# Lattice parameter c of MnCo4Ni3 (P-4m2) as a function of share of Co replaced by Fe

The aim here is to find the share of Co replaced by Fe at which MnCo4Ni3 (P-4m2) has a lattice parameter c of 7.0637 Å, give or take 0.0030 Å. Each run uses MEAM in LAMMPS 22 Jul 2025. The available settings are limited to 0, 6.25, 12.5 and 25 %.

The search opens with a run at 0 %. The result is 7.0532 Å.

Run one used an extreme setting, and its value was too low. That leaves settings on one side only, and 6.25 % comes next, giving 7.0653 Å.

That falls within tolerance, which finishes the search in two runs.

To hit 7.0637 Å exactly, interpolation between the runs suggests about 5.42 %.